## Finding a crystal with a wanted formation energy among crystals of space group C2

Among 15 crystals of space group C2, which has a formation energy of -0.370 eV/atom? We accept a deviation of 0.050 eV/atom. The formation energy comes from r2SCAN calculations in VASP, one candidate at a time.

Earlier calculations give the volume per atom of each candidate:

| candidate | volume per atom (Å³) |
|---|---|
| TaNbP2 | 15.8 |
| V4Pd5Pt3 | 14.3 |
| Y2Sc4AlIn3N10 | 12.2 |
| Cd2Sn2As3P | 27.6 |
| ScAl2In3N6 | 11.1 |
| Al4GaSb2AsP2 | 24.3 |
| HfTi5C2N2 | 12.0 |
| AuPd5C2 | 13.6 |
| Zn2Ge2AsP3 | 20.5 |
| Cu4SiSn3P8 | 20.1 |
| Zn4Ge2SnPbAs8 | 24.2 |
| Si3Ge5Sn2 | 23.9 |
| In3Cu5O4 | 16.6 |
| AlIn3As2N2 | 19.5 |
| Ge2SnS6 | 24.8 |

A guide for crystals of space group C2: when the volume per atom is larger, the formation energy is mostly higher. Earlier results show this.

We start with Cd2Sn2As3P, which gives -0.193 eV/atom. That is too high. So we take a crystal with a smaller volume per atom: Ge2SnS6, at 24.8 Å³. It gives -0.343 eV/atom. That matches the target of -0.370 eV/atom. The search ends here.